Calculations with Stillinger-Weber, run in LAMMPS, are used to find the biaxial strain in the (10-10) plane that gives ZnS (P6_3mc) an in-plane stress of -2.51 GPa within 0.20 GPa. The available settings are limited to -2, -1, +1 and +2 %, and no runs can be made at other values.

The search begins at +2 %, with a result of 1.80 GPa. As more stretching needs more tensile stress, and the present result is too high, the setting -1 % lies on the appropriate side. Its run gives -1.09 GPa. From a straight line through the last two points, about -2.5 % is expected to meet the target. The nearest setting is -2 %, and it gives -2.53 GPa. This meets the target: at -2 %, the value is -2.53 GPa. In all, three runs were made.